# Search over biaxial strain in the (11-20) plane for a chosen mean nearest-neighbour distance in Mg3HgSe2S2 (P3m1)

Runs with PBEsol in VASP are used to find the biaxial strain in the (11-20) plane at which Mg3HgSe2S2 (P3m1) has a mean nearest-neighbour distance of 2.4883 Å, to within 0.0010 Å. Calculations are available only at the following settings: -3, -2, -1 and 0 %.

The first setting tried is 0 %, and the value there is 2.4977 Å. Because stretching a crystal usually moves its atoms apart, a value that is too high points the search towards -2 %, where the result is 2.4815 Å.

A linear estimate based on the last two runs gives about -1.2 %. Taking the nearest available setting, -1 %, the result is 2.4889 Å. This is within the tolerance, and the search ends after three runs.